Target: a volume per atom of 13.491 Å³ for MgCu2 (cubic Laves), within 0.020 Å³. Setting varied: biaxial strain in the (111) plane. Method: PET-OMAD-S in UPET 0.3.1. Values are available at -2.25, -1.5, -0.75 and 0 %. Other settings have no entries.

We start at -1.5 %. This gives 13.625 Å³. So far the result is too high. We know that stretching a crystal usually gives it more volume. This points to -2.25 %, which gives 13.489 Å³. The result is within the tolerance, so no further run is needed. An interpolation between the runs gives exactly 13.491 Å³ at about -2.239 %.